The task is set for GaAlN2 (P3m1). At which strain along [1-100] under uniaxial stress does its band gap come to 2.87 eV, within 0.01 eV? Calculations with PBE in FLEUR MaX-R8.1 are used to answer this. Relaxation of the structures was done beforehand, with PBEsol. Runs are possible only at 0, +0.5, +1 and +1.5 %.

A first run at 0 % gives 2.90 eV. Too high a value was returned by the first run. That run had been made at an extreme setting. For this reason the remaining candidates all lie on one side, and +1 % is taken next. The result is 2.83 eV. By a linear estimate, about +0.43 % is needed. This is rounded to +0.5 %. There, 2.87 eV is obtained. This is within the tolerance, and the search ends.